## Target maximum gap near the Fermi level within rubidium-doped crystals

Target: a maximum gap near the Fermi level of 2.223 eV, within 0.100 eV, among 11 rubidium-doped crystals. Candidates are run one by one with PBEsol in the unnamed code.

The change in volume per atom of each candidate, known from earlier calculations:

<table>
<tr><th>candidate</th><th>crystal structure</th><th>defect</th><th>change in volume (%)</th></tr>
<tr><td>BaAgSeF</td><td>P4/nmm</td><td>Rb-doped, cell of 32 atoms</td><td>1.184</td></tr>
<tr><td>KNaMg2F6</td><td>P4/mmm</td><td>Rb-doped, cell of 40 atoms</td><td>0.671</td></tr>
<tr><td>BaY2O4</td><td>spinel</td><td>Rb-doped, cell of 56 atoms</td><td>0.316</td></tr>
<tr><td>K2Na3Br5</td><td>I4/mmm</td><td>Rb-doped, cell of 50 atoms</td><td>0.784</td></tr>
<tr><td>BaWO4</td><td>I4_1/a</td><td>Rb-doped, cell of 24 atoms</td><td>1.704</td></tr>
<tr><td>BaTiO3</td><td>Amm2</td><td>Rb-doped, cell of 40 atoms</td><td>0.196</td></tr>
<tr><td>Sr3V2O8</td><td>R-3m</td><td>Rb-doped, cell of 52 atoms</td><td>1.198</td></tr>
<tr><td>KNbO3</td><td>P4mm</td><td>Rb-doped, cell of 40 atoms</td><td>0.533</td></tr>
<tr><td>Ba2MgAs2</td><td>Cmc2_1</td><td>Rb-doped, cell of 30 atoms</td><td>0.276</td></tr>
<tr><td>K3TaO8</td><td>I-42m</td><td>Rb-doped, cell of 24 atoms</td><td>1.685</td></tr>
<tr><td>BaO</td><td>NiAs type</td><td>Rb-doped, cell of 36 atoms</td><td>0.290</td></tr>
</table>

Among rubidium-doped crystals, a larger change in volume per atom has mostly gone with a larger maximum gap near the Fermi level in earlier results, and the choice follows this.

The first candidate is Rb-doped BaY2O4. Its maximum gap near the Fermi level comes out at 3.378 eV.

The result exceeds the target, so the search moves to a smaller change in volume per atom: Rb-doped BaTiO3 (0.196 %) yields 2.217 eV.

This crystal is the one looked for, found after two runs.